The question here is which of 12 crystals of four elements has a transverse speed of sound of 3.198 km/s, within 0.080 km/s. We calculate the transverse speed of sound one candidate at a time, with PET-OMAD-S in UPET 0.3.1. We already have the mean atomic mass of all candidates. Here it is:

| candidate | mean atomic mass (u) |
|---|---|
| CdSnPbSe3 (P3m1) | 113 |
| GaCu2BS4 (I-4) | 42 |
| HfTiSi4N8 (Pm) | 32 |
| VW2CN2 (Amm2) | 76 |
| In3SbAsP (P3m1) | 95 |
| HfInIrRu (F-43m) | 147 |
| Mg2Zn2Te3S (Pm) | 74 |
| Al2GaAs2P (P3m1) | 51 |
| Al4Bi2SbAs (P-42m) | 90 |
| GaIn2AsP2 (Cc) | 73 |
| ZrTi2NbSi8 (Pm) | 42 |
| AlGaBiAs (Pmm2) | 95 |

Earlier results for crystals of four elements show that those with a higher mean atomic mass mostly have a lower transverse speed of sound. This guides which candidate to try next.

Our first calculation is for ZrTi2NbSi8, with a result of 4.434 km/s. That is too high, so we move to a crystal with a higher mean atomic mass: In3SbAsP, at 95 u. It gives 2.043 km/s. The last two results, joined by a straight line, point to a mean atomic mass near 69 u. Running GaIn2AsP2, whose mean atomic mass of 73 u is the nearest among those left, gives 2.526 km/s. The result is below the target. Next is Al2GaAs2P, whose mean atomic mass is lower at 51 u, and it comes out at 3.154 km/s. The result lies within the tolerance, which makes this crystal the answer.